Goal: a lattice parameter a of 2.857 Å for TaNbO4 (Pmmm), within 0.002 Å, by varying the pressure. All runs use r2SCAN in VASP. Runs are possible only at 0, 3, 6 and 9 GPa.

Run 1 at 3 GPa: 2.869 Å. The current value is too high. Since pressure usually shortens the lattice parameters, the next run uses 9 GPa, which gives 2.845 Å. The last two runs give a linear estimate of about 6.0 GPa, so the next run is at 6 GPa, the nearest available setting. It gives 2.857 Å. This meets the target 2.857 Å within the tolerance. The search ends here, after three runs.